# Selecting one of the crystals that contain cobalt by net spin moment per atom

The aim was to find, among 11 crystals that contain cobalt, one whose net spin moment per atom is 0.465 μB to within 0.080 μB. I used PBE in VASP and calculated one candidate at a time.

Earlier calculations give the volume per atom of all candidates, as listed below.

```
candidate           volume per atom (Å³)
Co3NiCu4 (P4/mmm)                  11.47
Co2Ru3 (P-3m1)                     13.77
ScGa4Fe3Co8 (R-3m)                 12.08
MnFeCo2 (P4/mmm)                   11.66
HfCo2SiGe (Pbcm)                   13.56
Mn2Fe4CoNi (Pmmm)                  11.60
TlCo9HgPb (I4mm)                   13.66
Hf2GaCo2 (P4/mbm)                  15.69
ZrCoF6 (Fm-3m)                     16.77
Co2Cu2Si (Ccc2)                    12.08
CoRh2Si4 (Pnma)                    13.68
```

For crystals that contain cobalt, earlier results indicate that a larger volume per atom mostly goes with a smaller value of net spin moment per atom, and I chose the candidates with this in mind.

1. For the first candidate, Mn2Fe4CoNi, the net spin moment per atom is 2.099 μB.
2. That is too high, so I turned next to a crystal with a larger volume per atom: Hf2GaCo2, whose volume per atom is 15.69 Å³. It gives 0.000 μB.
3. Since the result is too low, the next candidate has a smaller volume per atom. I chose Co2Ru3 (13.77 Å³), which gives 0.476 μB.

This is the crystal sought, with a value that matches 0.465 μB within the tolerance.